# Tuning the band gap of GaP (zinc blende) through the thickness of a film with (110) faces

Sought is the thickness of a film with (110) faces at which GaP (zinc blende) has a band gap of 1.841 eV (within 0.040 eV). Calculations with HSE06@PBE in GPAW are used for this. All structures had been relaxed beforehand, with PBEsol. Only the settings 3.8, 7.7, 11.5 and 15.4 Å can be used for the runs.

The search is started at 11.5 Å, where 1.752 eV results. This is too low, and with one run it is not yet known which way to go. A second run is made at 7.7 Å, giving 1.864 eV. The target of 1.841 eV is reached within the tolerance. No further settings were tried.